Our goal here: a mean nearest-neighbour distance of 2.5327 Å for Ge3Sn (R3m), within 0.0020 Å, by choosing the right biaxial strain in the (11-20) plane. All runs are done with PBEsol in GPAW. Runs can only be done at the following settings: -1, 0, +1 and +2 %.

At +1 %, our first calculation gives 2.5220 Å. The result so far is too low. Since stretching a crystal usually moves its atoms apart, the next run uses +2 %, which gives 2.5339 Å. This value is close enough to the target, and we stop after two runs.